Transverse strain of SiC (R-3m) as a function of strain along [11-20] under uniaxial stress

A target transverse strain of 0.10 %, with a tolerance of 0.02 %, is set for SiC (R-3m). The required strain along [11-20] under uniaxial stress is located by calculations with PBE in GPAW. Only the settings -1.6, -0.8, +0.8 and +1.6 % are available for runs.

A first run is made at +0.8 % and gives -0.11 %. Because a crystal that is stretched in one direction usually shrinks across it, and the value so far is too low, the search was moved to -1.6 %. A value of 0.18 % was found. The last two runs, joined by a straight line, point to about -0.94 %. The nearest setting that can be used is -0.8 %, where 0.09 % is found. The target of 0.10 % is thereby met within the tolerance. No further runs are needed.